At which biaxial strain in the (001) plane does the effective hole mass of Cs2HI (P4/mbm) come to 3.65 mₑ, within 0.01 mₑ? Calculations with MS2, run in VASP, are used to find out. Calculations are available only at -0.5, 0, +0.5 and +1 %.

The search begins at -0.5 %, which gives 3.61 mₑ. With the first result too low at an end of the range, only one side of the settings was left to try. Setting +0.5 % came next and yielded 3.70 mₑ.

A linear estimate from the last two runs puts the target at roughly -0.06 %. The closest setting available is 0 %, and it gives 3.65 mₑ. This lies within the tolerance, so the search ends here.